At what share of Ga replaced by In does the volume per atom of Ga3AsP2 (Cc) come to 27.7 Å³ (within 0.3 Å³)? To find out, we ran PET-OMat-S calculations in UPET 0.3.1. Runs can only be done at the following settings: 0, 33.3, 66.7, 83.3 and 100 %.

The first result, at 0 %, is 21.8 Å³. With the first run at one end of the range and its value too low, the remaining choices all lie on one side. Running 33.3 % gives 23.5 Å³. The last step went the right way but not far enough, so we go further, to 66.7 %. It gives 25.4 Å³. Going further in the same direction, the run at 100 % gives 27.5 Å³. This falls inside the tolerance, so the search is finished.